# Going through crystals of space group R3 to match a minimum direct gap

We're looking through 9 crystals of space group R3 for a minimum direct gap of 3.0 eV, with a tolerance of 0.1 eV. The minimum direct gap of each candidate is calculated with r2SCAN in GPAW as we go.

For every candidate, we already know the mean atomic mass, listed here:

| candidate | mean atomic mass (u) |
|---|---|
| Ru4Si3Ge | 70.15 |
| Mg2Ge2N3Cl3 | 34.22 |
| MgCdSn2O6 | 47.01 |
| Ag6AsPS6 | 67.53 |
| Ag3SI | 96.51 |
| ZnCdSiGeO6 | 37.45 |
| Mg3Al2S6 | 29.02 |
| Al2Se3 | 58.18 |
| YAl3O6 | 26.58 |

We can lean on earlier results here. For crystals of space group R3, a higher mean atomic mass mostly comes with a smaller minimum direct gap.

First up is Mg2Ge2N3Cl3, at 2.2 eV. This undershoots. The search turns to YAl3O6, whose mean atomic mass is lower at 26.58 u. The result is 5.9 eV. Drawing a straight line through these two points, the target falls near a mean atomic mass of 32.57 u. Closest among the remaining crystals is Mg3Al2S6 (29.02 u), which gives 3.7 eV. So this is where the search ends up after three runs. From the results so far and the rule we used to steer it, the crystal we want should have a mean atomic mass between 29.02 u and 34.22 u, with 3.0 eV as the goal. None of the candidates we haven't tried yet falls inside that range. The closest result was for Mg3Al2S6, at 3.7 eV.